## Tuning the change in volume per atom of WMoTe4 (Cm) by pressure

Problem: find the pressure for which the change in volume per atom of WMoTe4 (Cm) equals -5.29 % within a tolerance of 0.20 %. Calculations use PBE+D3(BJ) in VASP. Consider only 1, 2, 3 and 4 GPa, since runs at any other setting are not possible here.

The first run, at 2 GPa, gives -3.73 %. This is too high. One run does not show which direction lowers the value, so a second run is made at 1 GPa. It gives -2.03 %. Drawing a straight line through the last two results puts the target near 2.9 GPa. The closest setting available is 3 GPa. It gives -5.20 %. This meets the target of -5.29 % within the tolerance. The search ends after three runs.